## The pressure at which Cs2PbCl6 (Fm-3m) reaches a target density

Using PBE in Quantum ESPRESSO, we determine the pressure at which Cs2PbCl6 (Fm-3m) attains a density of 3.79 g/cm³, to within 0.09 g/cm³. We compute this quantity only at 0, 1.5, 3 and 6 GPa.

Starting at 0 GPa, we obtain a value of 3.60 g/cm³. With the current value too low, we turn to 3 GPa, because pressure raises the density. This run yields 4.37 g/cm³. We place the next run at 1.5 GPa, between 0 GPa and 3 GPa, whose results bracket the target, and obtain 4.07 g/cm³. The neighbouring settings 0 GPa and 1.5 GPa bracket the target of 3.79 g/cm³, yet both results lie outside the tolerance. Setting 0 GPa comes closest at 3.60 g/cm³. Linear interpolation between the two places the target near 0.6 GPa.